The question is at which biaxial strain in the (010) plane the minimum direct gap of Al2GaInN4 (Pm) comes to 1.401 eV, within 0.020 eV. It was answered by calculations with PBEsol using Quantum ESPRESSO. Calculations can be performed only at the following settings: 0, +0.75, +1.5 and +2.25 %.

The calculation at 0 %, the first of the series, gave 1.617 eV. Since the first run, at the outermost setting, gave too high a value, only one direction was left open. Accordingly, +1.5 % was examined next, and 1.395 eV was obtained. With this, the target was reached to within the tolerance after two runs in total. Between the runs, exactly 1.401 eV is reached by interpolation at about +1.459 %.